The task is to find the biaxial strain in the (100) plane that brings the maximum atomic spin moment of NbV2WO8 (Cmm2) to 1.57 μB within 0.03 μB. To this end, calculations were performed with PBE in SIESTA 5.4.2. Structural relaxation had been carried out in advance with PBEsol, and the resulting geometries were used as given. It should be noted that results can be obtained only at -2.4, -1.2, 0, +1.2 and +2.4 %.

The initial run was made at 0 % and produced 1.47 μB. The value falls short of the target, but from one run it cannot be told which way to go. A second calculation at +2.4 % was carried out for this reason and yielded 1.65 μB. On a straight-line estimate through the last two results, the target lies at about +1.3 %. The next run was therefore made at +1.2 %, the nearest possible setting, and gave 1.57 μB. The tolerance is met, and the search is accordingly closed.

The runs described above are listed below in the order in which they were carried out.

```
strain (%)  max. spin moment of an atom (μB)
0                                       1.47
2.4                                     1.65
1.2                                     1.57
```